**Search among films with (111) faces for a given surface energy**

We search 13 films with (111) faces for a surface energy of 0.537 J/m², within 0.100 J/m². One candidate is calculated at a time, with PBEsol in the unnamed plane-wave code. The table lists the mean nearest-neighbour distance of each candidate from earlier calculations.

| candidate | crystal structure | film | mean nearest-neighbour distance (Å) |
|---|---|---|---|
| Ni3Cu(111) | Cu3Au type | 6.0 Å | 2.44 |
| Cu3Au(111) | Cu3Au type | 12.9 Å | 2.59 |
| TiCo3(111) | Cu3Au type | 6.1 Å | 2.47 |
| AuSn2(111) | fluorite | 11.6 Å | 2.86 |
| Mg2C(111) | antifluorite | 15.7 Å | 2.35 |
| HfRh3(111) | Cu3Au type | 9.0 Å | 2.68 |
| Mo(111) | bcc | 9.9 Å | 2.56 |
| IrSn2(111) | fluorite | 14.7 Å | 2.73 |
| Cu2O(111) | Pn-3m | 7.3 Å | 1.83 |
| Sn(111) | fcc | 11.2 Å | 3.28 |
| MnBe3(111) | Cu3Au type | 5.6 Å | 2.20 |
| TmMg3(111) | Cu3Au type | 5.4 Å | 3.21 |
| V(111) | bcc | 3.4 Å | 2.25 |

For films with (111) faces, earlier results link the two properties. Those with a larger mean nearest-neighbour distance mostly have a lower surface energy. The next candidate is chosen on this basis.

We start with IrSn2(111). It gives 0.881 J/m². The result is above the target. Next is AuSn2(111), whose mean nearest-neighbour distance is larger, at 2.86 Å. It gives 0.473 J/m². This is the crystal the search looked for.